Targeting a specified lattice parameter c in YAlInN3 (Imm2) through control of pressure

This search seeks the pressure for which YAlInN3 (Imm2) has a lattice parameter c of 9.4791 Å, with a tolerance of 0.0100 Å. Each run is a PBEsol calculation performed in GPAW. Calculations are available only at the following settings: 0, 4, 8 and 16 GPa.

The initial setting is 0 GPa. This gives 9.5434 Å. So far the value is too high. It is known that pressure usually shortens the lattice parameters. The search therefore moves to 4 GPa, and the result is 9.4855 Å. This value satisfies the tolerance, and the search therefore ends.